**Selecting from crystals of three elements by formation energy**

The aim is to find, among 10 crystals of three elements, one with a formation energy of -1.1550 eV/atom (tolerance 0.0800 eV/atom). Candidates are calculated one by one using PBE in VASP 6.6.1. Values of mean nearest-neighbour distance from earlier calculations are listed for every candidate below.

| candidate | structure | mean nearest-neighbour distance (Å) |
|---|---|---|
| Pd4SiGe | Pmmn | 2.4965 |
| TiSi3O8 | C2/m | 1.7994 |
| Lu2Mg9Sc | P-3m1 | 3.2124 |
| NiPt2Ge2 | Amm2 | 2.5029 |
| FeNi2Rh | P3m1 | 2.5260 |
| Nb2VN3 | P-3m1 | 2.1476 |
| Sn2SeS | P4/mmm | 2.9743 |
| ZnPbS2 | P3m1 | 2.4881 |
| Ti2N2O | I4/mmm | 1.8958 |
| VSn3O8 | Immm | 2.0043 |

Earlier work on crystals of three elements suggests that their mean nearest-neighbour distances and formation energies mostly rise together, a larger mean nearest-neighbour distance going with a higher formation energy. That guided the selection here. A first calculation for TiSi3O8 returns -2.6653 eV/atom. The value is below the target, so FeNi2Rh is chosen for its larger mean nearest-neighbour distance of 2.5260 Å. Its result is 0.0499 eV/atom. Draw a straight line through the last two results. It reaches the target near a mean nearest-neighbour distance of 2.2036 Å. The closest remaining candidate is Nb2VN3 (2.1476 Å), and it gives -0.9738 eV/atom. Taking the last two results as points on a straight line places the target at a mean nearest-neighbour distance near 2.0806 Å. With 2.0043 Å, VSn3O8 is the nearest remaining candidate. It gives -1.7851 eV/atom. The search ended without a match. On the results gathered and the rule that guided the search, the wanted crystal should have a mean nearest-neighbour distance between 2.0043 Å and 2.1476 Å, but none of the untried candidates falls in that range. The closest result was that of Nb2VN3, at -0.9738 eV/atom.